### Finding the pressure that gives Al4GeC2 (R3m) a set lattice parameter a

Find, with PET-OMat-S in UPET 0.3.1, the pressure that gives Al4GeC2 (R3m) a lattice parameter a of 3.210 Å within 0.005 Å. The available settings are 0, 4, 8, 12 and 16 GPa, and no others.

Start at 0 GPa, which gives 3.237 Å. Because pressure usually shortens the lattice parameters, a value that is too high calls for 4 GPa. Result: 3.210 Å. The result is close enough to 3.210 Å, so the search is complete after two runs.